**Finding a crystal with a chosen band gap among crystals that contain selenium**

The task is to pick, from 11 crystals that contain selenium, a crystal whose band gap is 2.122 eV, give or take 0.070 eV. Each candidate is calculated in turn with PBE0@PBE, using GPAW. These calculations did not relax the structures themselves. The structures had already been relaxed with PBE.

The table below lists the mean atomic mass of each candidate, which is already known:

```
candidate    structure  mean atomic mass (u)
Cd3SeS2           P3m1                  80.1
Cd4SeS3             Cm                  78.1
NaLiTaNbSe6         R3                  77.8
MgCd2SnSe4        Pmm2                  85.5
Cd2TeSe          P-4m2                 107.8
Cs2Rb2Se3S3         Cm                  77.0
Pb6SeS5          P-3m1                 123.5
NaGaSe2         I4/mcm                  62.7
SnPbTeSe           R3m                 133.1
Pb10TeSeS8         P-1                 126.8
Cd2SeSO8          Amm2                  38.7
```

Earlier calculations on crystals that contain selenium show a trend that guides our choice: crystals of this kind with a higher mean atomic mass mostly have a smaller band gap.

First we take Cd2SeSO8, for which the band gap is 4.664 eV. To bring the value down, a crystal with a higher mean atomic mass is needed. Cd2TeSe, with a mean atomic mass of 107.8 u, gives 1.831 eV. Since the value is too low, a crystal with a lower mean atomic mass is chosen next. This is Cd3SeS2, with 80.1 u, and it gives 2.222 eV. If we draw a straight line through the last two results, it reaches the target at a mean atomic mass of roughly 87.2 u. The closest remaining candidate is MgCd2SnSe4 (85.5 u), which gives 2.115 eV. Because this result is within the tolerance, this crystal is the one we were looking for.